# Dependence of the lattice parameter b of Cr2MoCN2 (Amm2) on pressure

At which pressure does Cr2MoCN2 (Amm2) attain a lattice parameter b of 2.7391 Å, to within 0.0010 Å? This was determined from PBEsol calculations performed with the unnamed plane-wave code. Calculations are available only at the following settings: 0, 2, 4 and 6 GPa.

At 0 GPa, the calculation gives 2.7424 Å. It is known that pressure usually shortens the lattice parameters. As the value so far was too high, the search moved to 4 GPa, where the result was 2.7317 Å. The straight line through the last two points meets the target at roughly 1.2 GPa. We therefore ran 2 GPa, the nearest available setting, and obtained 2.7370 Å. The search ends without a setting that meets the tolerance. The target of 2.7391 Å falls between the results obtained at 0 GPa and 2 GPa, which are adjacent among the available settings. The nearest value, 2.7370 Å, belongs to 2 GPa. A straight line between the two results would reach the target at about 1.2 GPa.

The following table gathers the runs described above, arranged in the order in which they were made.

| pressure (GPa) | b (Å) |
|---|---|
| 0 | 2.7424 |
| 4 | 2.7317 |
| 2 | 2.7370 |